### A target work function among films with (010) faces that contain nickel

This record follows a search through 13 films with (010) faces that contain nickel for a work function of 4.45 eV, within 0.03 eV. Each candidate is calculated in turn with PBEsol, using VASP.

We already have the mean nearest-neighbour distance of every candidate from earlier calculations. These values are:

| candidate | crystal structure | film | mean nearest-neighbour distance (Å) |
|---|---|---|---|
| Al3Ni(010) | P2_1/m | 4.3 Å | 2.481 |
| Al3CoNi(010) | Imm2 | 5.5 Å | 2.409 |
| NiRuGe2(010) | Pmn2_1 | 16.8 Å | 2.394 |
| TiNiGe(010) | Pnma | 3.7 Å | 2.356 |
| Ti5Co2Ni3(010) | – | 10 Å, Co at the surface | 2.404 |
| NiPdSi2(010) | P2_1/m | 8.5 Å | 2.284 |
| NiP(010) | Pbca | 3.4 Å | 2.170 |
| NiPtSiGe(010) | Pmc2_1 | 17.7 Å | 2.340 |
| NiCu3(010) | C2/m | 3.8 Å | 2.399 |
| Hf2NiCu(010) | Amm2 | 4.8 Å | 2.549 |
| Zr2ZnAl2Ni(010) | C2/m | 5.7 Å | 2.559 |
| InNi2Sb(010) | Pmn2_1 | 18.3 Å | 2.538 |
| CoNiRu(010) | Pmm2 | 8.9 Å | 2.431 |

For films with (010) faces that contain nickel, earlier results suggest that a larger mean nearest-neighbour distance usually comes with a smaller work function, and the search follows this.

For the first candidate, NiRuGe2(010), the work function comes out as 4.58 eV. The result lies above the target, so the search moves to a larger mean nearest-neighbour distance. CoNiRu(010), at 2.431 Å, gives 4.88 eV. The result for CoNiRu(010) moved away from the target, against the rule of thumb, so the mean nearest-neighbour distance is not all that counts. The search continues. Since the result exceeds the target, the next choice is Zr2ZnAl2Ni(010), whose mean nearest-neighbour distance of 2.559 Å is larger. It yields 4.15 eV. A straight line through the last two results puts the target at a mean nearest-neighbour distance of about 2.506 Å. Of the remaining candidates, Al3Ni(010) comes nearest (2.481 Å), and it gives 4.46 eV. This crystal meets the target of 4.45 eV, and the search stops after four runs.